Which strain along [001] under uniaxial stress brings the transverse strain of Sc3Al2GaN6 (Cm) to a set value?

At which strain along [001] under uniaxial stress does the transverse strain of Sc3Al2GaN6 (Cm) reach -0.378 %, within 0.040 %? You answer this with PBEsol calculations in VASP 6.6.1. For this task, you pick your runs from -1.6, -0.8, +0.8 and +1.6 % and from nothing else.

Run one uses +0.8 % and returns -0.186 %. The current value is too high. From physics we know that a crystal that is stretched in one direction usually shrinks across it, so +1.6 % is the sensible next choice. It yields -0.363 %. With -0.363 % at +1.6 %, the target is met, and the search ends after two runs.